Which strain along [100] under uniaxial stress gives SiGe5Sn2 (Pm) a volume per atom of 25.56 Å³, within 0.02 Å³? This is determined with GFN1-xTB in tblite. Calculations can be run at 0, +1.5, +3 and +4.5 % only.

First run at 0 %: 25.44 Å³.

The current value is too low. It is known that stretching a crystal usually gives it more volume. The next setting is therefore +3 %, giving 25.70 Å³.

A straight line through the last two runs reaches the target at about +1.4 %. The nearest available setting, +1.5 %, gives 25.56 Å³.

The result is within the tolerance, and the search stops.